For Si3GeO8 (C2/m), the biaxial strain in the (010) plane required for a band gap of 3.474 eV within 0.010 eV is located by successive PBE runs in VASP. Calculations are available only at the following settings: 0, +0.75, +1.5 and +2.25 %.

The first setting, 0 %, yields 3.549 eV. An extreme setting was tried first. Its result was too high, which leaves only the settings on one side of it. Of these, +0.75 % is run next and gives 3.474 eV. This meets the target of 3.474 eV within tolerance, and the search stops.